The question is which of 9 crystals of space group R3m has an effective electron mass of 0.266 mₑ, within 0.020 mₑ. The effective electron mass is calculated for one candidate at a time, with LDA in FLEUR MaX-R8.1. Before these calculations, the structures were relaxed with another method. That method was PBE+D3(BJ).

The following table lists the minimum direct gap of the candidates. Each value is taken from earlier calculations.

```json
[
  {"candidate": "Al2SeS", "minimum direct gap (eV)": 2.222},
  {"candidate": "GaInS2", "minimum direct gap (eV)": 0.712},
  {"candidate": "InSbS3", "minimum direct gap (eV)": 0.775},
  {"candidate": "TaBiC2", "minimum direct gap (eV)": 1.158},
  {"candidate": "AlInO3", "minimum direct gap (eV)": 0.657},
  {"candidate": "Mg2AsI", "minimum direct gap (eV)": 0.637},
  {"candidate": "Bi2TeSeO", "minimum direct gap (eV)": 1.091},
  {"candidate": "Sc2Te2Se", "minimum direct gap (eV)": 0.964},
  {"candidate": "Zr2BrN2Cl", "minimum direct gap (eV)": 2.015}
]
```

Within crystals of space group R3m, crystals with a larger minimum direct gap mostly show a larger effective electron mass. This comes from earlier results. It guides which candidate we try.

The first candidate is GaInS2. Its effective electron mass comes out at 0.137 mₑ.

The value is too low. We therefore choose a crystal with a larger minimum direct gap. That crystal is Sc2Te2Se, with 0.964 eV. It gives 0.464 mₑ.

The last two results define a straight line. That line reaches the target at a minimum direct gap of about 0.811 eV. Of the candidates left, InSbS3 is nearest (0.775 eV). It yields 0.264 mₑ.

The result lies within the tolerance. So this is the crystal sought.